The question here is the strain along [010] under uniaxial stress at which Si5Ge6Sn (Pmm2) attains a volume per atom of 22.83 Å³, within 0.01 Å³, and it is answered by calculations with SevenNet-0 in SevenNet. Runs could be performed at -1.5, -0.75, 0, +0.75 and +1.5 % and at no other settings.

A first calculation at 0 % gives 22.90 Å³.

Here the value was too high, and stretching a crystal usually gives it more volume. The next setting chosen on that basis was -1.5 %, giving 22.77 Å³.

On a straight line through the two latest results, the target falls at about -0.81 %, and the run at -0.75 %, the nearest available setting, gives 22.83 Å³.

That result is within the tolerance, and no further runs were needed.